Calculations with PBEsol in VASP are used to find the biaxial strain in the (10-10) plane at which Sc2AlN3 (P-3m1) has a c-axis lattice thermal conductivity at 300 K of 14 W/(m K), to within 1 W/(m K). No settings other than 0, +1, +2 and +3 % were considered in the runs.

At 0 %, the first run yields 22 W/(m K). A value that is too high was obtained in the first run, which used the extreme setting. Only one side is therefore left, and +2 % is run next, giving 14 W/(m K). The target is thus met within the tolerance after two runs.